## Adjusting the share of Co replaced by Ni to obtain a chosen density of states near the Fermi level for CoCu2Ag (P3m1)

This study searches for the share of Co replaced by Ni that brings the density of states near the Fermi level of CoCu2Ag (P3m1) to 0.482 states/eV per atom, to within 0.007 states/eV per atom, using r2SCAN calculations in VASP. Only the settings 0, 25, 50, 75 and 100 % were available for the runs.

A first calculation at 50 % returns 0.519 states/eV per atom. The first value lies above the target, but with only one point the direction is unclear. A second run at 25 % gives 0.479 states/eV per atom. The value is close enough to the target, and the search ends after two runs. By interpolation between the results, a value of exactly 0.482 states/eV per atom corresponds to about 26.9 %.